Target: a lattice thermal conductivity at 300 K of 9.0 W/(m K), within 1.0 W/(m K), among 11 crystals of space group Imm2. Each candidate is calculated in turn with PBEsol in VASP. The table lists the Debye temperature of the candidates, taken from earlier calculations.

| candidate | elastic Debye temperature (K) |
|---|---|
| Al5As4P | 403.45 |
| Al2InP3 | 416.61 |
| Ga5As4P | 350.06 |
| Ga3Sb2P | 296.54 |
| AlGaInAs3 | 304.46 |
| In5As4P | 247.15 |
| AlB2N3 | 1345.52 |
| MgHg2S3 | 192.26 |
| In5Sb3As2 | 208.62 |
| AlGa2AsP2 | 413.08 |
| GaIn2P3 | 330.41 |

The choice is guided by earlier results for crystals of space group Imm2: where the Debye temperature is higher, the lattice thermal conductivity at 300 K is mostly higher as well.

In5As4P comes first and gives 20.6 W/(m K). The value is above the target. A candidate with a lower Debye temperature, MgHg2S3 at 192.26 K, gives 1.6 W/(m K). This is too low, so a crystal with a higher Debye temperature is next: In5Sb3As2, at 208.62 K. It gives 9.1 W/(m K). This crystal satisfies the target within tolerance and is the one sought.